Setting the density of Cd5TeS4 (R3m) by varying the strain along [0001] under uniaxial stress

For Cd5TeS4 (R3m), the strain along [0001] under uniaxial stress giving a density of 5.174 g/cm³ (within 0.004 g/cm³) is determined by a series of Stillinger-Weber runs in LAMMPS 22 Jul 2025. No settings other than -1.5, -0.75, 0, +0.75 and +1.5 % were considered in the runs.

At 0 %, the first run yields 5.133 g/cm³.

It is known that stretching a crystal usually lowers its density. As the current value is too low, −0.75 % is run next and gives 5.154 g/cm³.

Linear estimation from the last two results gives about −1.46 %. At −1.5 %, the nearest setting available, 5.175 g/cm³ is obtained.

The target of 5.174 g/cm³ is met within the tolerance, and the search is stopped.